### Finding the pressure that gives In (I4/mmm) a chosen volume per atom

This section determines the pressure that brings the volume per atom of In (I4/mmm) to 23.64 Å³ within 0.20 Å³. The calculations use PBE in Quantum ESPRESSO. Our calculations admit no settings other than 0, 2, 4 and 8 GPa.

The search opens with a run at 0 GPa. It yields 27.45 Å³.

So far the value is too high. Given that pressure lowers the volume per atom, the search turns to 2 GPa, where the calculation yields 26.15 Å³.

Drawing a straight line through the last two results, we expect the target at about 5.9 GPa. The nearest setting we can use is 4 GPa, which yields 25.12 Å³.

A straight line through the two latest runs meets the target near 6.9 GPa. The closest setting on offer is 8 GPa. It returns 23.54 Å³.

The value falls within the tolerance, which concludes the search.